At which share of Se replaced by S does the formation energy of Sc2Ge2Se5 (P-3m1) reach -1.0742 eV/atom, within 0.0200 eV/atom? We answer this with rev-vdW-DF2 calculations in Quantum ESPRESSO 7.5. We can only run the calculations at 0, 40, 60, 80 and 100 %.

Starting at 80 % yields -1.2135 eV/atom. This is too low. One run does not show which way to go, so we try 100 %. It gives -1.2760 eV/atom. A straight line through the last two points gives about 35 %. The nearest available setting is 40 %. It yields -1.1189 eV/atom. The change was in the right direction but too small. A run further on, at 0 %, gives -1.0384 eV/atom. The search ends without a match. The target of -1.0742 eV/atom falls between the results for 0 % and 40 %, but both miss the tolerance. 0 % comes closest, at -1.0384 eV/atom. Linear interpolation gives about 18 % for the target.